The defect formation energy of 12 point defects in crystals that contain yttrium is calculated one candidate at a time, with r2SCAN+rVV10 in the unnamed code, until one reaches 9.05 eV within 0.50 eV. Earlier calculations provide the maximum shift of a host atom listed below for each candidate.

| candidate | crystal structure | defect | max. shift of a host atom (Å) |
|---|---|---|---|
| YIr2Si2 | I4/mmm | Si-on-Ir antisite, cell of 25 atoms | 0.05 |
| YNbO4 | C2/c | Y vacancy, cell of 23 atoms | 0.37 |
| LaY3O6 | P3m1 | Y vacancy (site 2 of 3), cell of 29 atoms | 0.60 |
| La3YO6 | P3m1 | O vacancy (site 5 of 6), cell of 39 atoms | 0.07 |
| Y2Mn2O7 | Fd-3m | Mn vacancy, cell of 43 atoms | 0.15 |
| Y2ScAlO6 | R3 | Sc-on-Y antisite (site 2 of 2), cell of 40 atoms | 0.16 |
| Y2CS | R-3m | S vacancy, cell of 27 atoms | 0.03 |
| YScInN3 | P3m1 | In vacancy (site 2 of 2), cell of 35 atoms | 0.14 |
| Y3Sc4InN8 | Pmmm | N vacancy (next to 4 Sc and 2 Y), cell of 31 atoms | 0.12 |
| YPtBi | half-Heusler | Pt-on-Y antisite, cell of 24 atoms | 0.09 |
| Y3Sc4N7 | C2/m | Y vacancy (site 1 of 2), cell of 41 atoms | 0.23 |
| YTaO4 | P2/c | O vacancy (3-fold site), cell of 23 atoms | 0.20 |

Earlier results for point defects in crystals that contain yttrium show that a larger maximum shift of a host atom mostly goes with a higher defect formation energy. This guides the choice of candidates.

The search starts with the Y vacancy in YNbO4, which gives 16.05 eV. The value lies above the target, so the In vacancy in YScInN3 is chosen for its smaller maximum shift of a host atom, 0.14 Å. It yields 5.96 eV. Drawing a straight line through the two most recent results points to a maximum shift of a host atom of roughly 0.21 Å. Among the candidates left, the O vacancy in YTaO4 lies closest, at 0.20 Å, and its calculation returned 7.01 eV. The value falls short of the target, so the next candidate has a larger maximum shift of a host atom. The Y vacancy in Y3Sc4N7, at 0.23 Å, gives 9.21 eV. This is within the tolerance, and the search stops at this crystal after four runs.